## Ni2Pt2SiGe3 (Pm): in-plane stress as controlled by biaxial strain in the (001) plane

Target: an in-plane stress of 3.7 GPa ± 0.4 GPa for Ni2Pt2SiGe3 (Pm). The setting varied is biaxial strain in the (001) plane, and each run is a MACE-MPA-0 calculation in MACE. The available settings are limited to -2, -1, +1 and +2 %.

Run 1 is at +1 % and gives 1.9 GPa.
It is known that more stretching needs more tensile stress. As the value at this point was too low, +2 % was chosen next and returned 3.7 GPa.
This meets the target within the tolerance, and the search finished after two runs.